Search for a target elastic constant C13 among crystals of space group P3m1 that contain carbon

The search seeks, among 14 crystals of space group P3m1 that contain carbon, one with an elastic constant C13 of 125.9 GPa to within 6.0 GPa, calculating each candidate in turn with MACE-MPA-0 in MACE. From earlier calculations, the candidates have the following formation energies.

| candidate | formation energy (eV/atom) |
|---|---|
| Ti2NbCN2 | −1.3032 |
| PtSiSnC | 0.0495 |
| NbGeC2 | 0.2163 |
| TaCr4CN4 | −0.4095 |
| Si12SnC3 | 0.2739 |
| SnPb3C4 | 1.2536 |
| TiNb2GeC4 | 0.0698 |
| Ti4W3MoC4N4 | −0.6218 |
| TaNbCrC3 | −0.3576 |
| Ti3Nb3C2N4 | −1.1743 |
| HfNbCN | −1.0867 |
| Ta2VWC2 | −0.4570 |
| TaWMo2C4 | −0.1349 |
| NbSi4C5 | −0.1431 |

Among crystals of space group P3m1 that contain carbon, a higher formation energy has mostly gone with a lower elastic constant C13 in earlier results. The choice of candidates follows this rule.

The first calculation, of TaCr4CN4, yields 177.3 GPa.

Too high, so the search turns to a higher formation energy, choosing TiNb2GeC4 (0.0698 eV/atom), which gives 150.2 GPa.

A straight line through the last two results puts the target at a formation energy of about 0.4996 eV/atom. Of those left, Si12SnC3 comes nearest (0.2739 eV/atom) and gives 56.3 GPa.

To raise the result, NbGeC2, with a lower formation energy of 0.2163 eV/atom, is calculated next: 124.3 GPa.

This crystal meets the criterion, and the search concludes after four runs.